The question was which of 9 crystals that contain germanium reaches a formation energy of -3.0627 eV/atom within 0.1000 eV/atom, and we answered it by calculating one candidate at a time with r2SCAN in VASP.

Earlier calculations provide the volume per atom for the candidates, as summarised in the table.

\begin{tabular}{lrr}
\hline
candidate & structure & volume per atom (Å³) \\
\hline
Zr3GeO8 & P4/mmm & 10.580 \\
Sr2GePbO6 & Fm-3m & 12.960 \\
NiGe & Pnma & 13.275 \\
Ge6SeS5 & P2/m & 19.999 \\
W2Mo2Si5Ge3 & Amm2 & 14.030 \\
Si5Ge & P31m & 20.480 \\
Zr2SiGeO8 & Pmmm & 10.910 \\
ZrHfTiGeO8 & I-4 & 10.521 \\
MgZnGe2O4 & Cm & 12.883 \\
\hline
\end{tabular}

In earlier results for crystals that contain germanium, the formation energy was mostly higher where the volume per atom was larger. The search uses this as a guide. We started with MgZnGe2O4, which gives -1.5851 eV/atom. Since the result is too high, we chose ZrHfTiGeO8, whose volume per atom is smaller at 10.521 Å³, and obtained -3.1540 eV/atom. This lies within the tolerance around the target of -3.0627 eV/atom, so this crystal is the one sought, found after two runs.